Question: which of 11 crystals of three elements has a band gap of 6.670 eV, within 0.200 eV? Method: LDA (VWN) in FLEUR, one candidate per run. The crystal structures had been relaxed with PBEsol before these calculations.

The mean atomic mass of each candidate is already known and listed below.

```
candidate                  mean atomic mass (u)
GeTeO4 (Cmmm)                                44
TiGeO3 (cubic perovskite)                    34
LaMnAu2 (P4/mmm)                            147
MgZnSe2 (P3m1)                               62
Cu2SeO (C2)                                  56
LiMgF3 (cubic perovskite)                    18
Ga3AsP2 (P3m1)                               58
CoNiPt2 (Cm)                                127
Si5GeN8 (I-4)                                23
Na2Li3F5 (I4/mmm)                            16
MnCo2Ni5 (Cmmm)                              58
```

Earlier data on crystals of three elements link the mean atomic mass to the band gap. A higher mean atomic mass there mostly means a smaller band gap. This directs the search.

1. Starting with Si5GeN8 gives 3.530 eV.
2. This is too low. A crystal with a lower mean atomic mass is next: Na2Li3F5, with 16 u. It gives 6.713 eV.

This crystal is the match. The search took two runs.